# Biaxial strain in the (0001) plane as a control on the minimum direct gap of GaAlN2 (P3m1)

Using PBE+D3(BJ) in Quantum ESPRESSO, we look for the biaxial strain in the (0001) plane that brings the minimum direct gap of GaAlN2 (P3m1) to 2.91 eV, within 0.03 eV. All structures here are relaxed beforehand with PBEsol. We treat the settings as a discrete list: -3, -1.5, 0, +1.5 and +3 %. A run at any value outside this list is not possible.

We begin at -3 %, which gives 3.00 eV.

Our first choice is the setting at one end of the range, and the result is too high. Only one side is left to search. We continue with 0 %, which gives 2.91 eV.

This result meets the target within the tolerance, and the search ends.